This search covers 12 crystals with the fluorite structure. The goal is a Young's modulus of 181.9 GPa within 10.0 GPa, and we calculate candidates one at a time using r2SCAN in VASP. From earlier calculations, the mean nearest-neighbour distance is already known for every candidate:

| candidate | mean nearest-neighbour distance (Å) |
|---|---|
| SnO2 | 2.198 |
| IrSi2 | 2.459 |
| SrI2 | 3.483 |
| CoGe2 | 2.424 |
| PbF2 | 2.563 |
| LuH2 | 2.160 |
| HgF2 | 2.409 |
| BaCl2 | 3.193 |
| CaCl2 | 2.903 |
| ZrO2 | 2.204 |
| TiO2 | 2.079 |
| NiCu2 | 2.343 |

For crystals with the fluorite structure, earlier calculations suggest that the mean nearest-neighbour distance and the Young's modulus tend to move in opposite directions: a larger mean nearest-neighbour distance mostly means a lower Young's modulus. That guides which candidate to try.

The first candidate is SrI2, and its Young's modulus comes out as 19.0 GPa. Below the target. CaCl2 has a smaller mean nearest-neighbour distance, 2.903 Å, and gives 40.1 GPa. Too low a value calls for a smaller mean nearest-neighbour distance. The candidate SnO2, with 2.198 Å, is calculated next and gives 182.6 GPa. So this is the one, and no further candidates need checking.